We look among 12 crystals of space group P4/mmm that contain nitrogen for one whose transverse speed of sound equals 1.5 km/s to within 0.1 km/s. Each candidate in turn receives an r2SCAN calculation in the unnamed plane-wave code. The starting point is the mean nearest-neighbour distance of each candidate, which earlier calculations supply as follows.

```
candidate	mean nearest-neighbour distance (Å)
ScAl2GaN4	2.0365
HfV3N4	2.0270
ZrHfN2	2.2767
Li5HfAs2N	2.2403
Sc3AlN4	2.1185
Gd4BiSbN4	2.5421
GaAlN2	2.0665
Li5MoAs2N	2.2248
Sc2InN3	2.2489
TiTaCN	2.1785
TiInN2	2.2136
Sc3GaN4	2.1670
```

The choice of the next candidate follows a trend seen in earlier results for crystals of space group P4/mmm that contain nitrogen: a larger mean nearest-neighbour distance mostly comes with a lower transverse speed of sound.

We begin with ZrHfN2, which gives 3.9 km/s. We are above the target and move to Gd4BiSbN4, whose mean nearest-neighbour distance of 2.5421 Å is larger. This gives 1.6 km/s. This crystal matches the target 1.5 km/s and ends the search after two runs.